Which of 11 films with (100) faces has an electron affinity of 3.43 eV, within 0.09 eV, is determined by calculating the electron affinity of one candidate at a time with HSE06@PBE in GPAW. Before these calculations, all structures were relaxed with PBE. The candidates and their band gap, known from earlier calculations, are as follows.

```json
[
  {"candidate": "MgF2(100)", "crystal structure": "rutile", "film": "9.4 Å", "band gap (eV)": 8.60},
  {"candidate": "SrI2(100)", "crystal structure": "Pnma", "film": "6.3 Å", "band gap (eV)": 4.91},
  {"candidate": "ZnSiO3(100)", "crystal structure": "C2/m", "film": "5.9 Å", "band gap (eV)": 4.90},
  {"candidate": "Si3Pb2C5(100)", "crystal structure": "C2", "film": "15.0 Å", "band gap (eV)": 1.43},
  {"candidate": "Al4GaP5(100)", "crystal structure": "I-4", "film": "13.1 Å", "band gap (eV)": 1.49},
  {"candidate": "SnO2(100)", "crystal structure": "Pbcn", "film": "4.8 Å", "band gap (eV)": 2.78},
  {"candidate": "MgGeN2(100)", "crystal structure": "Pna2_1", "film": "13.9 Å", "band gap (eV)": 2.55},
  {"candidate": "Y2Si3N4O3(100)", "crystal structure": "P-42_1m", "film": "11.5 Å", "band gap (eV)": 2.87},
  {"candidate": "LaClO(100)", "crystal structure": "P4/nmm", "film": "8.3 Å", "band gap (eV)": 6.13},
  {"candidate": "Li3PS4(100)", "crystal structure": "I-42m", "film": "5.6 Å", "band gap (eV)": 3.81},
  {"candidate": "ZrHfO4(100)", "crystal structure": "P2_1", "film": "15.3 Å", "band gap (eV)": 5.37}
]
```

Within films with (100) faces, earlier results associate a larger band gap mostly with a smaller electron affinity, which guides the choice.

1. The first candidate is Al4GaP5(100), with a calculated electron affinity of 4.48 eV.
2. The result is too high. The next candidate therefore has a larger band gap: Y2Si3N4O3(100), at 2.87 eV, which gives 2.49 eV.
3. The last two results, taken on a straight line, reach the target at a band gap of approximately 2.22 eV. The candidate closest to this value is MgGeN2(100) (2.55 eV), for which the result is 3.20 eV.

The band gap of the wanted crystal is expected to lie between 1.49 eV and 2.55 eV, according to the results to date and the rule that guided the search. No untried candidate falls within these bounds, so the search ends here. The closest value, 3.20 eV, was obtained for MgGeN2(100).